The question here is which of 11 crystals of space group Cmmm has a formation energy of −0.8566 eV/atom, within 0.0300 eV/atom. The formation energy is calculated with r2SCAN in VASP, one candidate at a time.

The table below lists the volume per atom of each candidate, taken from earlier calculations.

| candidate | volume per atom (Å³) |
|---|---|
| TiSi | 14.43 |
| Nb5B6 | 10.80 |
| NbW | 16.79 |
| NiIr | 12.93 |
| W3S7O2 | 24.66 |
| ZrTiSi2 | 16.31 |
| HfNi4AsP | 12.46 |
| TiMo7 | 15.73 |
| BaCa2Ti3O9 | 11.91 |
| TaWMo4 | 16.08 |
| NbSi | 15.68 |

Earlier results for crystals of space group Cmmm show that those with a larger volume per atom mostly have a higher formation energy. This guides the choice of the next candidate.

Starting with W3S7O2, we obtain −0.3543 eV/atom. The result is too high. Following the rule of thumb, we pick ZrTiSi2, which has a smaller volume per atom of 16.31 Å³, and obtain −0.5039 eV/atom. Since the result is too high, we move to TiSi, whose volume per atom of 14.43 Å³ is smaller. Its result is −0.5285 eV/atom. The value lies above the target, so the next candidate should have a smaller volume per atom. We choose NiIr (12.93 Å³) and obtain 0.2413 eV/atom. Against expectation, NiIr moved away from the target, a reminder that the volume per atom is only a rough guide. Being above the target, this points to a smaller volume per atom, so we try Nb5B6 at 10.80 Å³. It yields −0.8457 eV/atom. That settles the search: this crystal is the one that was looked for.